## Screening crystals that contain nitrogen for a desired effective hole mass

The question considered here is which of 11 crystals that contain nitrogen reaches an effective hole mass of 0.421 mₑ to within 0.060 mₑ. Calculations in ABINIT 10.8.3 with PBE address it, candidate by candidate. Previous calculations have established the band gap of each candidate. The table below presents these values.

```
candidate           band gap (eV)
ScAlInN3 (P3m1)             1.690
Sc5Al3N8 (P3m1)             2.950
Sc3Al3Ga2N8 (P3m1)          2.630
Al2GaN3 (P6_3mc)            3.048
Al3BP2N2 (Pm)               0.612
Zr3Si3N8 (R3)               2.452
YAlInN3 (Cm)                1.284
YScAlInN4 (Cm)              1.467
ScInN2 (R3m)                1.239
Ba2Hf2N3F3 (P-4m2)          2.238
Y6ScGaN8 (C2/m)             0.382
```

Earlier results for crystals that contain nitrogen show that those with a larger band gap mostly also have a larger effective hole mass. This tendency guides the choice of candidates here.

1. Starting with ScInN2, the calculated effective hole mass is 0.929 mₑ.
2. To lower the result, a candidate with a smaller band gap is selected, namely Al3BP2N2 (0.612 eV). It yields 0.419 mₑ.

With this result, the crystal sought has been found, the target of 0.421 mₑ having been met after two runs.